### A crystal with a target shear modulus from a set of crystals of space group Cmm2 that contain oxygen

Among 14 crystals of space group Cmm2 that contain oxygen, we search for one with a shear modulus of 91.97 GPa, within 3.00 GPa. Candidates are calculated one at a time with MACE-MPA-0 in MACE 0.3.16. From earlier calculations, the candidates have the following volumes per atom.

```
candidate	volume per atom (Å³)
HfSiSn2O8	11.302
Hf2TaIrO8	12.225
ScHf2NbO8	12.530
Hf2NbIrO8	12.309
Zr2HfSiO8	11.709
Cu2Ag2SO	19.371
Mg2TaSb3O12	11.649
Si2GeSnO8	9.521
HfGeSn2O8	11.823
Hf2NbVO8	12.298
Hf2VIrO8	11.779
HfSi2GeO8	9.489
SiGeSn2O8	10.620
HfTiNb2O8	12.059
```

For crystals of space group Cmm2 that contain oxygen, earlier results show that a larger volume per atom mostly goes with a lower shear modulus, and the choice of candidates follows this. The first candidate is HfSi2GeO8, with a shear modulus of 150.65 GPa. To lower the result, ScHf2NbO8 is chosen for its larger volume per atom of 12.530 Å³. It gives 92.01 GPa. The result is within tolerance, and the search ends with this crystal after two runs.